**Solution: choosing the biaxial strain in the (001) plane that gives HfSnPb2O6 (P4/m) its wanted minimum direct gap**

Sought is the biaxial strain in the (001) plane that brings the minimum direct gap of HfSnPb2O6 (P4/m) to 2.252 eV, to within 0.008 eV, as calculated with LDA in VASP 6.6.1. The crystal structures were relaxed beforehand with another method, PBEsol. Results can be obtained for -2.25, -1.5, -0.75 and 0 %, and for no other settings.

At 0 %, the first run gives 2.271 eV. At the outermost setting the value was already too high. The remaining settings therefore all lie on one side, and -0.75 % comes next, giving 2.229 eV. The target of 2.252 eV lies between the results for -0.75 % and 0 %, which are neighbouring settings, but neither result is within the tolerance. The closest is 0 %, with 2.271 eV. A straight line between the two results reaches the target at about -0.34 %.